Here we look for the biaxial strain in the (100) plane at which the in-plane stress of NbCoRu (Imma) equals -4.5 GPa, within 0.9 GPa, based on PBEsol calculations in the unnamed plane-wave code. Runs are available only at the following settings: -2, -1, +1 and +2 %.

The first run, at -2 %, gives -10.0 GPa.

The value so far is too low. Since more stretching needs more tensile stress, the next setting to try is -1 %, and it gives -4.8 GPa.

The result lies within the tolerance, and the search is finished.